For MnCr2Sb3 (P-3m1), the biaxial strain in the (0001) plane is sought at which the volume per atom comes to 19.33 Å³, with a tolerance of 0.02 Å³. Each run uses PBEsol as implemented in VASP 6.6.1. The available runs are restricted to the settings -1, -0.5, 0, +0.5 and +1 %.

Starting at -0.5 %, the calculation returns 18.96 Å³.
It is known that stretching a crystal usually gives it more volume. With the present value too low, the appropriate next setting is +0.5 %, and it gives 19.21 Å³.
A straight line through the last two runs reaches the target at about +0.98 %. The nearest available setting is +1 %, which gives 19.34 Å³.
This lies within the tolerance, and the search is complete after three runs.